For V3MoO8 (Cm), we look for the pressure at which the lattice parameter c equals 6.1762 Å within 0.0080 Å. Each run uses vdW-DF-C09 in SIESTA. We can run the calculation only at 0, 3, 6, 9 and 12 GPa.

A first calculation at 0 GPa returns 6.3424 Å. The value so far is too high. Since pressure usually shortens the lattice parameters, the next run moves to 6 GPa, which gives 6.2555 Å. Drawing a straight line through the last two results, we expect the target at about 11.5 GPa. The nearest setting we can use is 12 GPa, which yields 6.1795 Å. This lies within the tolerance, and the search ends after three runs.